This section searches 13 films with (010) faces that contain silicon for one with a work function of 3.560 eV to within 0.050 eV, calculating the work function of each candidate in turn with PBE in the unnamed code. The candidates and their mean nearest-neighbour distance, taken from earlier calculations:

| candidate | crystal structure | film | mean nearest-neighbour distance (Å) |
|---|---|---|---|
| ScNbSi2(010) | Pmc2_1 | 15.6 Å | 2.536 |
| ZrTi2NbSi4(010) | – | 14 Å, Nb at the surface | 2.518 |
| Hf2W10Si15Ge3(010) | – | 12 Å, Hf at the surface | 2.569 |
| Ni2Pd2PtSi2Ge(010) | – | 12 Å, Pt at the surface | 2.371 |
| W2Si3Ge(010) | Amm2 | 9.2 Å | 2.541 |
| Pd2SiGe(010) | Pmc2_1 | 12.5 Å | 2.462 |
| Nb3WSi8(010) | Immm | 4.1 Å | 2.504 |
| TiWSi2(010) | – | 8 Å, W at the surface | 2.635 |
| Ni3PdSi4(010) | P2_1/m | 8.5 Å | 2.276 |
| NiIrSi2(010) | Pmc2_1 | 17.9 Å | 2.333 |
| GdScSi2(010) | Amm2 | 8.3 Å | 2.639 |
| Ni2PdIrSi4(010) | – | 12 Å, Pd at the surface | 2.348 |
| Si3Ge3Sn2C2(010) | Cm | 7.5 Å | 2.093 |

The selection uses a trend seen in earlier results for films with (010) faces that contain silicon: a larger mean nearest-neighbour distance mostly comes with a smaller work function.

Hf2W10Si15Ge3(010) is taken first. Result: 4.112 eV. The value is above the target. The next candidate, GdScSi2(010), has a larger mean nearest-neighbour distance (2.639 Å) and gives 3.587 eV. With 3.587 eV, GdScSi2(010) lies within the tolerance. The search ends after two runs.